Which of 12 crystals that contain aluminium has an effective hole mass of 0.541 mₑ, within 0.080 mₑ? We calculate the effective hole mass one candidate at a time with PBEsol in VASP 6.6.1. From earlier calculations, the minimum direct gap is already known for every candidate:

\begin{tabular}{lrr}
\hline
candidate & structure & minimum direct gap (eV) \\
\hline
Mg2AlTlI8 & Cmmm & 1.006 \\
AlB2AsP2 & I-4m2 & 0.554 \\
ScAl2InO6 & P2\_1/c & 2.556 \\
La2YAlO6 & Amm2 & 3.041 \\
Ga3AlN4 & Pm & 2.384 \\
Al2In3P5 & R3m & 1.176 \\
Al2SiO5 & P-1 & 5.646 \\
Al3GaS6 & R-3 & 1.353 \\
Al2O3 & R3m & 4.069 \\
AlInS3 & R3c & 1.733 \\
Sc4AlGa3N8 & P3m1 & 2.340 \\
Al6GaP7 & Cm & 1.765 \\
\hline
\end{tabular}

For crystals that contain aluminium, earlier calculations suggest that the minimum direct gap and the effective hole mass tend to rise together: a larger minimum direct gap mostly means a larger effective hole mass. That guides which candidate to try. The first candidate is AlB2AsP2, and its effective hole mass comes out as 0.281 mₑ. Too low a value calls for a larger minimum direct gap. The candidate Mg2AlTlI8, with 1.006 eV, is calculated next and gives 0.471 mₑ. This crystal meets the requirement, which finishes the search after two runs.